# Search among crystals of space group P4/mmm for a target bulk modulus

Among 11 crystals of space group P4/mmm, I searched for one whose bulk modulus equals 45 GPa to within 10 GPa, using AM05 calculations in VASP 6.6.1, one candidate at a time. The mean nearest-neighbour distance of each candidate is known from earlier calculations and is listed below.

\begin{tabular}{lr}
\hline
candidate & mean nearest-neighbour distance (Å) \\
\hline
Mg2ZrTiO6 & 2.104 \\
AlRu2Ge & 2.576 \\
In2Ir & 2.782 \\
HfTaC2 & 2.246 \\
Sr2TiPbO6 & 2.149 \\
SrMgS2 & 2.836 \\
Li2MgHg & 2.960 \\
ScH2F & 1.961 \\
SeS & 2.619 \\
SrMgTe2 & 3.173 \\
HfNbC2 & 2.250 \\
\hline
\end{tabular}

Earlier results for crystals of space group P4/mmm show that those with a larger mean nearest-neighbour distance mostly have a lower bulk modulus. I used this to guide the choice of the next candidate. The first candidate is AlRu2Ge, whose bulk modulus comes out as 240 GPa. Since the result exceeds the target, the next candidate has a larger mean nearest-neighbour distance. I took SrMgTe2 (3.173 Å) and obtained 38 GPa. This crystal is therefore the one I was looking for.